Strain along [110] under uniaxial stress and the mean nearest-neighbour distance of SrSnO3 (I4/mcm)

For SrSnO3 (I4/mcm), the question is which strain along [110] under uniaxial stress gives a mean nearest-neighbour distance of 2.1430 Å within 0.0010 Å. Each run is an HSE06 calculation in VASP. The entries for this crystal cover -3.6, -2.4, -1.2 and 0 % and no other settings.

The first run, at 0 %, gives 2.1595 Å. The last result is too high. As stretching a crystal usually moves its atoms apart, the next candidate is −1.2 %, whose run gives 2.1525 Å.

A linear estimate through the last two points gives about −2.8 %, so the next run is at −2.4 %. It yields 2.1457 Å. The change was in the right direction but too small. A run further on, at −3.6 %, gives 2.1394 Å. Settings −3.6 % and −2.4 % are adjacent and their results enclose the target of 2.1430 Å. Neither lies within the tolerance, so the search ends without a match. The nearest result is 2.1457 Å, from −2.4 %. Interpolating linearly gives about −2.9 %.